This section searches 11 crystals that contain magnesium for a crystal with a minimum direct gap of 2.238 eV, allowing a deviation of 0.100 eV. Calculations with PBE in Quantum ESPRESSO are carried out for one candidate after another. Before these calculations, the structures had been relaxed with PBEsol.

The following table gives the known mean atomic mass of every candidate.

| candidate | mean atomic mass (u) |
|---|---|
| Mg3ZnSn2O8 (R-3m) | 36.0 |
| Mg4ZnCdO6 (P-3m1) | 30.9 |
| BaMg2Bi2 (P-3m1) | 120.8 |
| CaMgC2O6 (R-3) | 18.4 |
| MgO (wurtzite) | 20.2 |
| MgGaInO4 (R3m) | 39.0 |
| Mg2SiSnN4 (I-4) | 31.4 |
| MgSnO3 (R32) | 38.2 |
| MgPbO3 (R3c) | 55.9 |
| MgHfO3 (Cmce) | 50.2 |
| MgZnCd2S4 (P3m1) | 55.3 |

In earlier results for crystals that contain magnesium, those with a higher mean atomic mass mostly had a smaller minimum direct gap. The search relies on this trend when choosing candidates. The search begins with BaMg2Bi2, and the calculation gives 0.598 eV. Since the result is below the target, a crystal with a lower mean atomic mass is chosen next. This is MgZnCd2S4, whose mean atomic mass is 55.3 u, and its result is 1.577 eV. The result lies below the target, so the search turns to MgGaInO4, whose mean atomic mass of 39.0 u is lower. Its calculated value is 2.320 eV. The search is complete: MgGaInO4 gives 2.320 eV, close enough to 2.238 eV, after three runs.